Candidates from a set of 15 crystals of space group Pm are calculated one at a time with PBE in the unnamed plane-wave code, until one shows a density of 5.717 g/cm³ within 0.300 g/cm³.

The table below lists the mean atomic mass of each candidate, which is known beforehand.

```
candidate,mean atomic mass (u)
HfSi5N8,30.8
AlGa2As2P,57.9
PtIr3SiGe3,127.2
Li4Mn3FeAs4O16,28.7
Si4GeSnC2,41.0
NiPdSiGe,66.5
PdRu3Si2Ge2,76.4
Si3Ge2SnC2,46.5
HfSi3Ge2C2,54.0
Ta2NbPO10,46.1
Co3PtSiGe3,77.2
Si8GeC7,23.8
VCo4Ni3Si4,47.9
Pt2Ru2Si3Ge,93.6
Si2GeN4,26.4
```

The choice follows a trend from earlier results for crystals of space group Pm: those with a higher mean atomic mass mostly show a higher density. The first candidate, PdRu3Si2Ge2, gives 8.662 g/cm³. This is too high, so we turn to a crystal with a lower mean atomic mass: Si3Ge2SnC2, with 46.5 u, gives 4.754 g/cm³. The straight line through the last two results meets the target at a mean atomic mass of about 53.9 u, so HfSi3Ge2C2, with 54.0 u, comes next. It gives 5.870 g/cm³. This crystal is the one sought, and the search ends.